To find which of 8 crystals of space group R3 reaches a minimum direct gap of 4.521 eV (within 0.100 eV), candidates were run one by one with WC in Quantum ESPRESSO 7.5. All geometries come from an earlier relaxation with r2SCAN.

The mean atomic mass of every candidate is already known and is listed below.

```
candidate  mean atomic mass (u)
Y2GaInO6                   45.8
LaSc2AlO6                  35.2
Y2GaTlO6                   54.8
Sc2AlBiO6                  42.2
Sc2AlInO6                  32.8
Sc3GaO6                    30.1
Li2TaBiO6                  50.0
Sc2AlGaO6                  28.3
```

Within crystals of space group R3, the mean atomic mass and the minimum direct gap have tended to move in opposite directions: those with a higher mean atomic mass mostly have a smaller minimum direct gap. This informs the choice.

LaSc2AlO6 was calculated first and gives 4.325 eV.

The value is below target. A lower mean atomic mass should help, so Sc2AlInO6 (mean atomic mass 32.8 u) was run next and gives 3.896 eV.

Sc2AlInO6 goes against the rule of thumb, showing that mean atomic mass does not fully determine the result. Further candidates follow. Since the result falls short, Sc2AlGaO6 is chosen for its lower mean atomic mass of 28.3 u. Result: 4.457 eV.

Sc2AlGaO6 meets the target with 4.457 eV, after three runs.